At which strain along [0001] under uniaxial stress does Mg4ZnO5 (R-3m) attain a minimum direct gap of 3.85 eV, within a tolerance of 0.01 eV? Calculations with vdW-DF in SIESTA 5.4.2 are used to answer this. The geometries were taken from an earlier relaxation carried out with PBEsol. The set of admissible settings is restricted to -1.5, -1, -0.5 and 0 %.

At −1 %, the starting point, the calculation returns 3.88 eV. This is too high. Since a single run does not show in which direction to move, a second run is made at 0 %, giving 3.80 eV. The straight line through the two latest results crosses the target at about −0.63 %. Accordingly, the next run is made at −0.5 %, the closest available setting. It gives 3.84 eV. This result is within the tolerance, and the search ends after three runs.